Progress report: searching films with (100) faces for a chosen ionisation energy

Using LDA in GPAW 26.7.0, we calculate the ionisation energy of 11 films with (100) faces one at a time until we find one at 6.488 eV, within 0.100 eV. Previous calculations supply the band gap of each candidate. They are summarised in the following table.

| candidate | crystal structure | film | band gap (eV) |
|---|---|---|---|
| Ga3Sb2As(100) | I-4m2 | 8.4 Å | 0.43 |
| Ga2InSb3(100) | I-4m2 | 8.7 Å | 0.45 |
| BeGaAgS3(100) | P-1 | 14.6 Å | 0.89 |
| InHO2(100) | Pmn2_1 | 4.9 Å | 1.56 |
| Ti2Ni2SiGe(100) | Pmn2_1 | 3.6 Å | 0.15 |
| CO2(100) | P4_12_12 | 8.0 Å | 4.33 |
| Sr2TiSnO6(100) | I4/m | 8.3 Å | 2.44 |
| GeO2(100) | rutile | 8.8 Å | 2.29 |
| Bi2TeO2(100) | I4/mmm | 3.9 Å | 0.82 |
| ZrHfO4(100) | Pmmn | 7.1 Å | 3.42 |
| Al3AsP2(100) | Imm2 | 3.9 Å | 2.09 |

Earlier results for films with (100) faces show that those with a larger band gap mostly have a higher ionisation energy. We use this to guide the choice of candidates. The first candidate is CO2(100), and its ionisation energy comes out as 8.426 eV. Since the value is too high, we picked Sr2TiSnO6(100), which has a smaller band gap of 2.44 eV. The result is 6.533 eV. The result lies close enough to 6.488 eV, which makes this crystal the one we wanted. The search ended after two runs.